Target: a density of 5.6 g/cm³, within 0.3 g/cm³, among 15 crystals that contain molybdenum. Candidates are run one by one with MACE-MPA-0 in MACE. Already available for all candidates is the mean atomic mass:

```
candidate,mean atomic mass (u)
Mo10Si3Ge3 (Fmm2),78.9
Mo3P2C (R32),60.3
Ta4NbMo3C4 (Pm),96.0
Hf2MoN3 (I4/mmm),82.5
HfMoO5 (I4mm),50.6
CrW2MoN4 (P-3m1),71.5
CrNi6Mo (P2_1/m),62.5
Zn2MoSiO7 (Cm),33.3
Mo3B2 (P4/mbm),61.9
HfMo2N3 (P-3m1),68.7
Sr2ZnMoO6 (I4/m),43.3
WMoSi4 (P4/mmm),65.4
MoN (wurtzite),55.0
AlGaMo4C2 (P-6m2),63.1
W5Mo2 (Fmmm),158.7
```

The choice is guided by earlier results for crystals that contain molybdenum: where the mean atomic mass is higher, the density is mostly higher as well. Calculated first, CrNi6Mo has a density of 9.0 g/cm³. Too high. Next comes Zn2MoSiO7, with a lower mean atomic mass of 33.3 u, giving 4.4 g/cm³. On a straight line through the last two points, the target lies near a mean atomic mass of 40.9 u. Sr2ZnMoO6 (43.3 u) is nearest and yields 5.5 g/cm³. This crystal is the one looked for, found after three runs.